The aim is to find the pressure at which the lattice parameter c of RuMo3 (P2_1/m) equals 8.1710 Å to within 0.0070 Å. I use r2SCAN calculations carried out with VASP 6.6.1. For this question I was limited to 0, 3, 6 and 12 GPa.

I begin at 0 GPa, where I find 8.2371 Å. At this point my result was too high. It is known that pressure usually shortens the lattice parameters, so the next setting I chose was 3 GPa, and it yielded 8.2024 Å. The last two runs, joined by a straight line, put the target at roughly 5.7 GPa. At 6 GPa, the nearest available setting, I find 8.1695 Å. The result agrees with 8.1710 Å within the tolerance, which concluded the search. In total I made three runs.